# Adjusting biaxial strain in its plane in CdO (single layer) until the mean nearest-neighbour distance matches the target

I am searching for the biaxial strain in its plane that brings the mean nearest-neighbour distance of CdO (single layer) to 2.2317 Å, within 0.0040 Å. Each run is an rSCAN calculation in GPAW 26.7.0. Runs are possible at -2.4, -1.2, +1.2 and +2.4 % and at no other setting.

Run 1 at +2.4 %: 2.2608 Å.

So far the result is too high. I know that stretching a crystal usually moves its atoms apart, so the next setting to try was +1.2 %. It gave 2.2343 Å.

That matches 2.2317 Å within tolerance. Done.